Problem: at which biaxial strain in the (100) plane does the density of BaTiO3 (P4mm) reach 5.99 g/cm³, within 0.01 g/cm³? Calculations with PBEsol in VASP 6.6.1 answer this. The calculations are restricted to the settings 0, +0.8, +1.6 and +2.4 %.

Starting at 0 % gives 6.05 g/cm³. The current result is too high. It is known that stretching a crystal usually lowers its density. The search therefore moves to +1.6 %, which yields 5.92 g/cm³. The linear estimate from the last two runs is about +0.74 %. The next run is at the nearest setting, +0.8 %, and gives 5.98 g/cm³. The deviation from the target 5.99 g/cm³ is within the tolerance. The search ends here.

All runs are summarised below, in the order of execution.

| strain (%) | density (g/cm³) |
|---|---|
| 0 | 6.05 |
| 1.6 | 5.92 |
| 0.8 | 5.98 |